Target density search in crystals that contain sulfur

This search goes through 12 crystals that contain sulfur, calculating the density of each in turn with PBE+D4 in VASP, until one reaches 4.2 g/cm³ within 0.3 g/cm³.

For guidance, the known mean atomic mass of each candidate appears in the following table.

```
candidate,structure,mean atomic mass (u)
MnS,rock salt,43
MoS2,P-3m1,53
BaS,rock salt,85
MoS2,P6_3/mmc,53
TaS2,P6_3/mmc,82
BiS,CsCl type,121
CS2,Cmce,25
SnS,Pnma,75
GeS,Pnma,52
K2S,antifluorite,37
PbS,P1,120
PtS2,CdI2 type,86
```

Among crystals that contain sulfur, earlier results show that a higher mean atomic mass mostly goes with a higher density, and the choice follows this. A first calculation, for BiS, returns 9.0 g/cm³. Above target, so the search moves to a lower mean atomic mass: MoS2 (P-3m1) at 53 u gives 5.2 g/cm³. Drawing a straight line through the last two points suggests a mean atomic mass of roughly 35 u, so K2S (37 u) is next. It gives 1.8 g/cm³. Linear estimate: a mean atomic mass near 48 u. The closest remaining candidate is GeS at 52 u, which yields 4.3 g/cm³. That matches the target of 4.2 g/cm³, so this is the crystal the search was looking for. Total: four runs.